## Which strain along [100] under uniaxial stress puts the volume per atom of Cs2GeSnI6 (P4/m) where we want it

To find the strain along [100] under uniaxial stress that brings the volume per atom of Cs2GeSnI6 (P4/m) to 41.937 Å³ (within 0.020 Å³), I ran a series of PET-OMAD-S calculations with UPET. For this one, runs can be done at -3, -2, -1 and 0 % and nowhere in between.

A first calculation at -2 % comes out at 42.072 Å³.

The value so far is too high. Since stretching a crystal usually gives it more volume, the next setting to try is -3 %, and that gives 41.936 Å³.

That meets the target within the tolerance, and the search ends here.